## Target formation energy: candidates from crystals of space group P4/mmm

We are looking for a crystal with a formation energy of −2.9058 eV/atom, give or take 0.1000 eV/atom, among 8 crystals of space group P4/mmm. Each candidate is calculated in turn with LDA, using VASP 6.6.1.

From earlier work, the mean nearest-neighbour distance of each candidate is as follows.

```
candidate  mean nearest-neighbour distance (Å)
TiTaIr2                                 2.6715
HfTiCN                                  2.1836
ZrNbPb2O6                               2.1832
Sr2CrMoO6                               2.0542
Cr5Mo3                                  2.5120
Al2CoRu                                 2.4854
GeSnTe2                                 3.0391
Pt4SiGe                                 2.4617
```

As a guide: in earlier results for crystals of space group P4/mmm, a larger mean nearest-neighbour distance usually came with a higher formation energy.

A first run on Pt4SiGe returns a formation energy of −0.5741 eV/atom.

That is too high, so a crystal with a smaller mean nearest-neighbour distance is next: ZrNbPb2O6, whose mean nearest-neighbour distance is 2.1832 Å. It gives −2.5624 eV/atom.

Too high. Moving to a smaller mean nearest-neighbour distance, we try Sr2CrMoO6 (2.0542 Å), which gives −2.8726 eV/atom.

This crystal is the one sought, and the search ends.